**Choice of biaxial strain in the (0001) plane to reach a specified volume per atom for SnS2 (CdI2 type)**

For SnS2 (CdI2 type), the biaxial strain in the (0001) plane is sought at which the volume per atom equals 22.0 Å³ within 0.1 Å³. The search uses SevenNet-0+D3(BJ) as implemented in SevenNet. The available runs are restricted to -2.4, -1.2, 0, +1.2 and +2.4 %.

The first run, at 0 %, gives 22.7 Å³. The value so far is too high. Since stretching a crystal usually gives it more volume, the next setting lies on the side this indicates, and -2.4 % gives 22.0 Å³. With this the target of 22.0 Å³ is met to within tolerance, and no further runs are needed.